Setting the lattice parameter c of TaVC2 (P-6) through the share of Ta replaced by Nb

Here is the question. At which share of Ta replaced by Nb does the lattice parameter c of TaVC2 (P-6) reach 5.7945 Å, within 0.0004 Å? We answer it with PBEsol calculations in VASP 6.6.1. The catch is that runs exist for 0, 33.3, 66.7 and 100 % and for nothing in between.

The search begins at 66.7 %, which gives 5.7913 Å. The value is below the target. We do not yet know the direction, so the next run is at 100 %. That gives 5.7884 Å. Use the last two points for a linear estimate. That gives about 30 %. The available setting nearest to it is 33.3 %, with 5.7945 Å. This is close enough to 5.7945 Å. We are done, after three runs.